We look for a crystal among 12 crystals of four elements whose formation energy is -2.09 eV/atom, to within 0.10 eV/atom. Candidates are calculated one by one with LDA in VASP. Earlier calculations give the volume per atom for every candidate, as shown in the following table.

| candidate | structure | volume per atom (Å³) |
|---|---|---|
| Ga3In2AuSb6 | P3m1 | 29.705 |
| TaNbVN3 | P3m1 | 9.794 |
| Mg2ZnCdO4 | P3m1 | 12.473 |
| MgCdAsCl | P3m1 | 26.459 |
| Al3Ga5Sb4As4 | Cm | 25.134 |
| MgZrTiO5 | Cmc2_1 | 12.032 |
| ZnCu2PbS4 | I-42m | 19.614 |
| Li3Zn2SbO6 | C2/m | 9.278 |
| YScGa2N4 | P2/m | 10.808 |
| LaAl2BiO6 | P4/mmm | 10.415 |
| Sr2TiSnO6 | P4mm | 12.341 |
| K2SnAs2S6 | P-3 | 24.164 |

We rely on a trend seen in earlier results for crystals of four elements. Those with a larger volume per atom mostly have a higher formation energy.

The search begins with ZnCu2PbS4, and the result is -0.46 eV/atom. The result lies above the target, so the search moves to a smaller volume per atom. Li3Zn2SbO6, at 9.278 Å³, gives -2.03 eV/atom. So this is the crystal that was looked for, and no further candidates need to be checked.